Target: a band gap of 9.3 eV, within 0.3 eV. The candidates are 14 crystals that contain lithium. We run LDA calculations in Quantum ESPRESSO 7.5, one crystal after another. Structure relaxation was done separately, with r2SCAN.

The mean atomic mass is already known for every candidate. It is listed below.

| candidate | structure | mean atomic mass (u) |
|---|---|---|
| LiSiBO4 | I-4 | 15.69 |
| Li2AuSb | F-43m | 83.15 |
| LiF | rock salt | 12.97 |
| LiLaV2O7 | I-4m2 | 32.70 |
| CaLiP | P-62m | 26.00 |
| Li4SiGeS6 | P1 | 26.74 |
| Li2InCd | F-43m | 60.28 |
| NaLiTa2Se6 | Cmmm | 86.57 |
| LiInSe2 | P-4m2 | 69.93 |
| LiAuSb | P4_222 | 108.56 |
| LiAuSb | P-43m | 108.56 |
| Li2MgPb | P6_3/mmc | 61.35 |
| Li2GeS3 | Cmc2_1 | 30.45 |
| LiInO2 | I4_1/amd | 38.44 |

In earlier results for crystals that contain lithium, candidates whose mean atomic mass is higher mostly have a band gap that is smaller. We rely on this when choosing.

1. For Li2AuSb, the first candidate, we get 0.0 eV.
2. Too low. We move to a lower mean atomic mass and try LiF (12.97 u). The result is 9.1 eV.

This crystal matches the target within the tolerance. The search is done.